Calculations with PBEsol in Quantum ESPRESSO 7.5 are used to find out which thickness of a film with (110) faces brings the surface energy of YIr (CsCl type) to 1.622 J/m², to within 0.006 J/m². It should be kept in mind that runs are possible only at 4.8, 9.6, 14.3 and 19.1 Å.

The first run, at 9.6 Å, gives 1.573 J/m². The result lies below the target, but with only one run it is not clear which way to move. A second run at 19.1 Å gives 1.633 J/m².

Since the target falls between the values at 9.6 Å and 19.1 Å, a run is made at 14.3 Å, which lies in between. This gives 1.619 J/m². With this value inside the tolerance, the search is finished.